Screening crystals that contain sulfur by minimum optical phonon frequency

Our goal is a minimum optical phonon frequency of 50.3 cm⁻¹, within 2.0 cm⁻¹, among 12 crystals that contain sulfur. We compute the minimum optical phonon frequency of one candidate after another with PBE+D3 in SIESTA. From earlier calculations, each candidate has the following volume per atom:

\begin{tabular}{lrr}
\hline
candidate & structure & volume per atom (Å³) \\
\hline
Ga4TeSeS2 & P3m1 & 25.14 \\
Zn5CdSeS5 & P3m1 & 20.81 \\
InS & R3m & 27.08 \\
MgHgS2 & P-4m2 & 24.29 \\
InAgTeS & I2\_12\_12\_1 & 28.62 \\
GaInS2 & P-6m2 & 24.48 \\
MgZn3Se2S2 & P3m1 & 21.83 \\
ZnCd3S4 & P-43m & 23.39 \\
Al2SeS & P-6m2 & 23.83 \\
In4TeSeS2 & P3m1 & 30.07 \\
In2SeS & P-6m2 & 28.77 \\
GaInS2 & R3m & 24.37 \\
\hline
\end{tabular}

Earlier results on crystals that contain sulfur point to a trend: where the volume per atom is larger, the minimum optical phonon frequency is mostly lower. This trend guides the choice.

1. For GaInS2 (R3m), our first candidate, the minimum optical phonon frequency is 59.1 cm⁻¹.
2. That is too high, so we turn to a crystal with a larger volume per atom: Ga4TeSeS2, with 25.14 Å³. It gives 22.9 cm⁻¹.
3. We fit a straight line to the last two results and read off a volume per atom of about 24.56 Å³. Next is GaInS2 (P-6m2), whose volume per atom of 24.48 Å³ is closest. It gives 23.5 cm⁻¹.

The three runs do not produce a match. We expect the wanted crystal to have a volume per atom between 24.37 Å³ and 24.48 Å³, based on the results so far and the guiding rule, yet no untried candidate falls between these values. The closest result remains 59.1 cm⁻¹, for GaInS2 (R3m).